## Finding the thickness of a hydrogen-capped film with (111) faces at which Si (diamond) attains a chosen band gap

I sought the thickness of a hydrogen-capped film with (111) faces at which the band gap of Si (diamond) reaches 0.935 eV within 0.030 eV, using PW91 calculations in VASP. Calculations can be carried out only at the following settings: 6.3, 9.4, 12.6 and 15.7 Å.

I started the search at 9.4 Å, which gave 1.159 eV. The result is too high, but one point cannot show the direction of change, so I added a run at 15.7 Å. This gave 0.932 eV. This lies within the tolerance around the target of 0.935 eV, so I ended the search after two runs.